The aim here is to find the share of In replaced by Al that gives In5Sb2P3 (Cm) a formation energy of −0.4126 eV/atom, within 0.0100 eV/atom. All runs use r2SCAN, in GPAW. Runs are available only at 0, 40, 60, 80 and 100 %.

The search starts at 40 %. This gives −0.3712 eV/atom. The result is too high, but one run cannot show which way to move. A second run at 60 % gives −0.4076 eV/atom. That is within the tolerance, so no further run is needed.